Finding the right minimum direct gap among crystals that contain calcium

We looked among 11 crystals that contain calcium for one whose minimum direct gap came to 4.007 eV, within 0.200 eV, calculating one candidate after another with r2SCAN in the unnamed code.

Earlier calculations had already given the formation energy of each candidate, as listed below.

```
candidate    structure  formation energy (eV/atom)
CaSO4             Cmcm                      -2.399
Ba4CaZr5O15       Cmmm                      -3.558
BaCaCd4Sb4        P2/m                      -0.634
Ca2HfSnO6         C2/m                      -3.057
CaF2          fluorite                      -4.245
Ca2ZrHfO6       P4/mmm                      -3.438
CaSb2O6          P-31m                      -2.069
BaCaTi2O6        I-42m                      -3.381
Ca2MgO3          P-3m1                      -3.057
SrCaO4            I422                      -1.973
Ca4BiPO           I4mm                      -1.812
```

Earlier results for crystals that contain calcium showed that those with a higher formation energy mostly had a smaller minimum direct gap, and this guided the choice.

The first candidate was BaCaCd4Sb4, with a minimum direct gap of 0.385 eV. The value was too low, pointing to a lower formation energy. The next candidate, CaSb2O6 with -2.069 eV/atom, gave 4.013 eV. This crystal met the target, and the search ended there.